### Matching a wanted formation energy within a set of crystals of space group C2/c

Target: a formation energy of −2.73 eV/atom, with a tolerance of 0.08 eV/atom. Candidates: 8 crystals of space group C2/c. Each is calculated in turn with r2SCAN+rVV10 in VASP.

The mean atomic masses of all candidates are available beforehand and listed here:

| candidate | mean atomic mass (u) |
|---|---|
| Hg2MoO4 | 80.2 |
| LiMgBO3 | 15.0 |
| ZnMoO4 | 37.6 |
| Hg2WO4 | 92.7 |
| Sn3TeSe2 | 106.9 |
| Pb3TeSe2 | 151.2 |
| NaMgBO3 | 17.7 |
| CrHg2O4 | 73.9 |

Earlier results for crystals of space group C2/c show that those with a higher mean atomic mass mostly have a higher formation energy. We use this to guide the choice.

Candidate one: CrHg2O4. Result: −1.16 eV/atom. The last value is too high. A lower mean atomic mass points to LiMgBO3, at 15.0 u, which gives −2.70 eV/atom. This is the crystal we were looking for, so the search ends here.